## Search among crystals that contain palladium for a set Fermi velocity

The search covers 12 crystals that contain palladium, and ends when a candidate with a Fermi velocity of 7.115 ×10⁵ m/s, within 0.300 ×10⁵ m/s, is found. Each PBEsol calculation is done in Quantum ESPRESSO 7.5.

Earlier calculations give the following volume per atom for the candidates:

```
candidate   structure  volume per atom (Å³)
Mn2FePd        P4/mmm                12.509
MnFeCoPd         Pmmm                12.674
Pd3Pt      Cu3Au type                14.649
LiGa2Pd       Heusler                14.030
MgZnPd2       Heusler                14.427
LiPd          WC type                13.476
ScAlPd2       Heusler                15.637
FeCoCuPd         Pmmm                12.078
Fe3Pd           Fm-3m                12.418
Co2PdPt          Pmmm                12.825
ZnHg2Pd          Pmm2                17.407
MnPd        CsCl type                14.482
```

The choice is guided by earlier results for crystals that contain palladium: in these, the Fermi velocity is mostly higher where the volume per atom is larger.

The search starts with FeCoCuPd, which gives 3.013 ×10⁵ m/s. The value is below the target. The next candidate has a larger volume per atom: MgZnPd2, at 14.427 Å³, which gives 7.037 ×10⁵ m/s. The search is complete after two runs, as this is the crystal sought.